We look for a crystal with a band gap of 0.59 eV, allowing 0.10 eV. There are 16 candidates, all crystals that contain gallium. The calculations use PBE in CP2K, one candidate at a time. The structures come from an earlier relaxation with r2SCAN.

Each candidate's mean atomic mass is known in advance. It is given below.

| candidate | mean atomic mass (u) |
|---|---|
| GaInAg2Se4 (I-4) | 89.52 |
| GaInAg2Se4 (P222_1) | 89.52 |
| Sc3GaN4 (C2/m) | 32.58 |
| GaInP2 (Cm) | 61.62 |
| Ga5InSbAs5 (P3m1) | 79.98 |
| AlGaO3 (Cm) | 28.94 |
| GaB5Sb2As4 (Cm) | 55.58 |
| Ba3Sr3GaBiO2 (P-4m2) | 98.56 |
| GaInSb2 (R3m) | 107.02 |
| ScGa3O6 (R32) | 35.01 |
| Sc3Ga5N8 (P3m1) | 37.22 |
| Li3Al2GaO6 (C2/m) | 20.04 |
| AlGaInAs3 (Pm) | 72.72 |
| AlGaIn6Se8 (Amm2) | 88.59 |
| GaB5Sb3As3 (Cm) | 59.48 |
| Sc8Al2GaInN12 (P-1) | 31.93 |

The rule for crystals that contain gallium is simple. A higher mean atomic mass mostly comes with a smaller band gap. So mean atomic mass guides the search.

We begin with GaInAg2Se4 (I-4) and get 0.17 eV. Below the target. The next candidate, Ga5InSbAs5, has a lower mean atomic mass of 79.98 u. It gives 0.00 eV. The rule of thumb did not hold for Ga5InSbAs5. Its result moved away from the target. The mean atomic mass is not all that counts. The search goes on. Since the result is too low, we choose a crystal with a lower mean atomic mass. This is GaInP2, at 61.62 u. Its result is 0.56 eV. This is the crystal we were looking for.